# Finding the biaxial strain in the (010) plane that gives Y3BiSe2O4 (Amm2) the wanted strain normal to the plane

Goal: a strain normal to the plane of 0.271 % for Y3BiSe2O4 (Amm2), within 0.050 %, by tuning the biaxial strain in the (010) plane. Calculations: r2SCAN+rVV10 in VASP. Runs are possible at -1, -0.5, +0.5 and +1 % and at no other setting.

I started at +0.5 % and got -0.270 %. Result is too low. From physics, a crystal that is stretched in a plane usually gets thinner across it. Next I ran -0.5 %, and it gave 0.269 %. That matches 0.271 % within tolerance. Done.